Target: a volume per atom of 10.39 Å³ for Zr3NbO8 (I4/mmm), within 0.01 Å³. The setting to vary is the pressure. All runs use PET-OMAD-S in UPET 0.3.1. The search is limited to 0, 1.5, 3, 4.5 and 6 GPa. Runs cannot be made at any other setting.

At 0 GPa, the first calculation gives 10.64 Å³. So far the result is too high. Since pressure lowers the volume per atom, the search moves to 3 GPa. That run gives 10.51 Å³. The last two runs define a straight line. It meets the target near 5.8 GPa. The run is made at 6 GPa, the nearest setting, and gives 10.39 Å³. The result meets the target of 10.39 Å³ within the tolerance. The search stops after three runs.